Search over biaxial strain in the (10-10) plane for HfSiC2 (P6_3mc), target maximum zone-centre phonon frequency without LO shift 850 cm⁻¹ within 1 cm⁻¹, using r2SCAN in the unnamed plane-wave code. Only 0, +0.5, +1 and +1.5 % are available as settings.

Start at +1 %, giving 842 cm⁻¹.

Too low. A second run at +1.5 % shows which way to go. It gives 834 cm⁻¹.

The last two points, joined by a straight line, give about +0.50 %. Closest available is +0.5 %, giving 850 cm⁻¹.

This is within tolerance, and the search ends after three runs.